It was to be determined which of 9 crystals of space group P6/mmm has an elastic constant C11 of 162 GPa within 20 GPa. Candidates were calculated one after the other using VASP at the PBE level.

The mean nearest-neighbour distance of each candidate is known from earlier calculations and is listed below.

| candidate | mean nearest-neighbour distance (Å) |
|---|---|
| NaTl2 | 3.276 |
| TiB2 | 1.961 |
| HfB2 | 2.049 |
| Li3P | 2.451 |
| Ag2Hg | 2.833 |
| CaPd5 | 2.754 |
| ZrB2 | 2.070 |
| Nb | 2.679 |
| NbB2 | 2.018 |

In earlier results for crystals of space group P6/mmm, candidates with a larger mean nearest-neighbour distance mostly showed a lower elastic constant C11. The search is directed accordingly. A first calculation for Ag2Hg gave 98 GPa. Since the last result was too low, a candidate with a smaller mean nearest-neighbour distance was taken. For CaPd5 (2.754 Å), 173 GPa was obtained. The target of 162 GPa is thus met within the tolerance, and the search is concluded after two runs.